I wanted to find the biaxial strain in the (110) plane at which HfC (rock salt) has an in-plane stress of 5.27 GPa, give or take 0.60 GPa, and used PBEsol in the unnamed code to get there. The only settings I can do runs at are -1, -0.5, +0.5 and +1 %.

My first run was at -1 %, which gives -5.75 GPa. The current value is too low. I went to -0.5 % because more stretching needs more tensile stress, and that run returned -2.83 GPa. Linearly, the last two runs point to about +0.89 %. I used +1 %, the nearest available setting, which comes out at 5.41 GPa. That falls inside the tolerance, and the search took three runs in total.